Among 8 crystals that contain tellurium, one is sought whose effective electron mass equals 0.08 mₑ within 0.02 mₑ. Each candidate is calculated in turn with SCAN+rVV10 in VASP.

Values of the minimum direct gap for the candidates are known from earlier calculations and are collected below.

```
candidate            minimum direct gap (eV)
GaBiTeO6 (P312)                         2.82
TeO2 (P4_12_12)                         3.35
Al3CuP2Te2 (P-4m2)                      0.79
CdAg2SiTe4 (I-42m)                      0.49
Al3CuAs2Te2 (P-4m2)                     0.99
CdTe (wurtzite)                         0.99
LiIn3Sb2Te2 (P-4m2)                     0.38
ScSiTe3 (P-31m)                         1.17
```

Earlier results for crystals that contain tellurium indicate that the minimum direct gap and the effective electron mass mostly rise together. Candidates with a larger minimum direct gap are therefore expected to have a larger effective electron mass.

Starting with Al3CuAs2Te2, the search obtains an effective electron mass of 0.38 mₑ. Since the result is above the target, a crystal with a smaller minimum direct gap is chosen next. This is LiIn3Sb2Te2, whose minimum direct gap is 0.38 eV, and its result is 0.05 mₑ. Drawing a straight line through the two most recent results points to a minimum direct gap near 0.44 eV. Among the crystals left, CdAg2SiTe4, at 0.49 eV, is nearest, and its result is 0.07 mₑ. That result is within the tolerance, so this is the crystal that was sought.